### Setting the biaxial strain in the (0001) plane so that ScAlO3 (R32) has the required strain normal to the plane

We seek the biaxial strain in the (0001) plane at which ScAlO3 (R32) has a strain normal to the plane of −1.393 % (tolerance 0.200 %). The strain normal to the plane is calculated with PBE, using VASP 6.6.1. We may carry out runs at -2, -1, +1 and +2 % and at no intermediate or additional settings.

We start at −1 % and obtain 0.764 %. The value so far is too high. Since a crystal that is stretched in a plane usually gets thinner across it, the next setting to try is +1 %, which gives −0.749 %. A linear estimate from the last two runs puts the target near +1.9 %. We take the closest setting, +2 %, and obtain −1.481 %. The target of −1.393 % is met at +2 % (−1.481 %), after three runs.